The task is to find, among 9 crystals of two elements, one with a mean nearest-neighbour distance of 2.65 Å, to within 0.01 Å. Each candidate needs its own LAK calculation in VASP. The mean atomic mass is known for all candidates and appears in the following table.

| candidate | structure | mean atomic mass (u) |
|---|---|---|
| CaSi2 | P6/mmm | 32 |
| La2O3 | Pbcn | 65 |
| Ti3Au | Pm-3n | 85 |
| AlF3 | ReO3 type | 21 |
| GeSn | NiAs type | 96 |
| Al2Pd | antifluorite | 53 |
| SiSn | Pmma | 73 |
| Si3Sn | P-4m2 | 51 |
| TiSi2 | Cmcm | 35 |

Among crystals of two elements, those with a higher mean atomic mass mostly have a larger mean nearest-neighbour distance in earlier results, and this guides our choice.

First you compute Al2Pd and get 2.58 Å.

Since the value falls short of the target, La2O3 comes next, with a higher mean atomic mass of 65 u. It gives 2.40 Å.

The rule of thumb fails for La2O3, whose result lies further from the target. Other factors besides the mean atomic mass matter, and the search continues. Since the value falls short of the target, Ti3Au comes next, with a higher mean atomic mass of 85 u. It gives 2.65 Å.

Ti3Au meets the target with 2.65 Å, after three runs.